# Adjusting the thickness of a film with (0001) faces to reach a set electron affinity in HfC (P6_3/mmc)

We sought the thickness of a film with (0001) faces at which the electron affinity of HfC (P6_3/mmc) reaches 3.141 eV to within 0.030 eV, using PBEsol calculations in PySCF. Prior to these calculations, all structures were relaxed with PBE. Runs are available at 4.6, 7, 9.3 and 11.6 Å and at no other settings.

An initial calculation at 9.3 Å returned 3.715 eV. The result lies above the target. To establish the trend, a second point was calculated at 4.6 Å, giving 3.133 eV. With this value inside the tolerance, the search was concluded.